Finding the biaxial strain in the (001) plane that gives Ba3PbO (Pm-3m) a chosen volume per atom

The volume per atom of Ba3PbO (Pm-3m) is to be brought to 31.1 Å³, within 0.1 Å³, by choosing the biaxial strain in the (001) plane. PBEsol calculations in GPAW 26.7.0 are used. Runs can be made at -2.4, -1.6, -0.8 and 0 % only.

The search starts at -0.8 %. This gives 31.8 Å³.
The result so far was too high. Since stretching a crystal usually gives it more volume, the next run used -1.6 %. It gave 31.4 Å³.
A straight line through the last two runs reaches the target at about -2.20 %. The nearest available setting is -2.4 %. It gives 31.1 Å³.
This is within the tolerance, and the search ended.